Finding the biaxial strain in the (100) plane that gives SiGeN2O (P2_1) a chosen minimum direct gap

Problem: find the biaxial strain in the (100) plane for which the calculated minimum direct gap of SiGeN2O (P2_1) lies within 0.02 eV of 3.46 eV. Method: PBEsol, in VASP. The structures were not relaxed with the same method: that step was done earlier with PBE. Only the following settings are available for runs: 0, +0.75, +1.5 and +2.25 %.

Starting at 0 %, we find 3.58 eV. The result at the extreme setting exceeds the target, which leaves settings on a single side. Of these, +1.5 % is the next to run, and it returns 3.36 eV. If the value changes linearly, the target lies at about +0.82 %. So we take +0.75 %, the nearest setting, and find 3.47 eV. This result is close enough to the target of 3.46 eV, and we stop here after three runs.